This report tracks a search among 12 crystals of three elements for a minimum direct gap of 1.650 eV within 0.100 eV, using PBEsol in VASP, one candidate per run. Structures come from an earlier relaxation with PBE. The mean atomic mass is available for all candidates:

```
candidate  structure  mean atomic mass (u)
In3BiO6           R3                    65
InAlSb2         P3m1                    96
CdZnS2          P3m1                    60
Si2SnO6         C2/c                    30
Na3HF2          C2/m                    18
Ti2GeO6           C2                    29
CsMnI3      P6_3/mmc                   114
Al3GaP4        P-43m                    34
ZrHfO4            Pc                    56
SnAs2S4         Pnma                    57
Y6MoO12          R-3                    43
K2GeAs2         Ibam                    60
```

Among crystals of three elements, a higher mean atomic mass has mostly gone with a smaller minimum direct gap in earlier results, and the choice follows this.

1. The first calculation, for Ti2GeO6, gives 3.719 eV.
2. Since the value is too high, we pick In3BiO6, whose mean atomic mass is higher at 65 u. The result is 2.263 eV.
3. This is too high, so next is a crystal with a higher mean atomic mass: InAlSb2, with 96 u. It gives 0.195 eV.

The search has ended without a match. The results so far and the search rule put the wanted mean atomic mass between 65 u and 96 u, but no untried candidate falls in that range. The closest result came from In3BiO6, with 2.263 eV.